Target band gap within crystals of four elements

Target: a band gap of 3.90 eV, within 0.20 eV, among 10 crystals of four elements. Calculations run one candidate at a time, with TPSS in Quantum ESPRESSO. Before these runs, all structures were relaxed using r2SCAN. Known mean atomic mass of each candidate:

| candidate | mean atomic mass (u) |
|---|---|
| LaHfNO2 (Pmma) | 72.7 |
| Cs2NaLaCl6 (P4/mmm) | 64.0 |
| Hf3TiNb2N6 (P-3m1) | 71.1 |
| Ba3AlPO7 (P6_3mc) | 48.5 |
| LaYSc2O6 (Cm) | 41.4 |
| Ni2PtIrSi4 (Pm) | 77.1 |
| Cs2LiVS4 (Fddd) | 56.5 |
| Hf4Mo2CN5 (P-3m1) | 82.3 |
| TiTaCo2Ru2 (Imm2) | 91.5 |
| Nb4MoCN4 (P3m1) | 53.6 |

Among crystals of four elements, a higher mean atomic mass has mostly gone with a smaller band gap in earlier results, so that guides which candidate to try. Starting with Hf4Mo2CN5: 0.00 eV. That is below the target, so the next candidate should have a lower mean atomic mass: Ba3AlPO7, whose mean atomic mass is 48.5 u. It gives 3.84 eV. Close enough to 3.90 eV, so this crystal is the one looked for.